At which biaxial strain in the (0001) plane does the static permittivity of ScAlN2 (P3m1) reach 12.5, within 0.1? I answer this question with PBE calculations in VASP 6.6.1. The settings at which I am able to carry out runs are -3, -1.5, 0, +1.5 and +3 %.

My first run is at 0 %. The result is 11.9.

The value is too low. With only one run I cannot tell in which direction to move, so I try +3 % next and obtain 12.9.

Fitting a straight line through the two latest runs, I estimate +1.8 %. At +1.5 %, the closest setting available, the value is 12.3.

Neither +1.5 % nor +3 % gives a result within the tolerance, although the target of 12.5 lies between them and no setting is available in between. The closest is +1.5 % with 12.3. Interpolating linearly, I estimate that the target is reached at about +2.0 %.